How to pick, from crystals that contain lead, a crystal with a chosen band gap

Using LDA in FLEUR MaX-R8.1, we calculate the band gap of one candidate at a time, looking among 8 crystals that contain lead for one that gives 1.879 eV within 0.060 eV. The geometry of each crystal comes from an earlier relaxation with PBE, a separate method.

Here is the mean atomic mass of each candidate, known before the search begins.

| candidate | structure | mean atomic mass (u) |
|---|---|---|
| Pd5SnPb | R3m | 122.57 |
| SnPb | I-4m2 | 162.95 |
| Pb3SeS2 | I4/mmm | 127.45 |
| Pb3SeS2 | P3m1 | 127.45 |
| CsPbI3 | cubic perovskite | 144.16 |
| PbBi | C2/m | 208.09 |
| PbTiO3 | P4mm | 60.61 |
| MoPb2 | P6_222 | 170.12 |

Earlier results for crystals that contain lead show that those with a higher mean atomic mass mostly have a smaller band gap. We can use this to guide our choice. To begin, we take SnPb, which gives 0.000 eV. The result is below the target. Following the rule of thumb, we move to a lower mean atomic mass and choose PbTiO3 (60.61 u), which gives 1.870 eV. We are now close enough to the target of 1.879 eV, and this crystal is the one we wanted.